For NbN (I4_1md), the thickness of a film with (110) faces giving a mean nearest-neighbour distance of 2.120 Å (within 0.002 Å) is determined by a series of PBEsol runs in CP2K. No settings other than 4.1, 5.1, 6.1 and 7.1 Å were considered in the runs.

The first calculation, at 7.1 Å, results in 2.136 Å. The first run was made at the extreme setting and gave a value that is too high, so only settings on one side remain. The next run, at 5.1 Å, gives 2.121 Å. The target is thus met within the tolerance after two runs.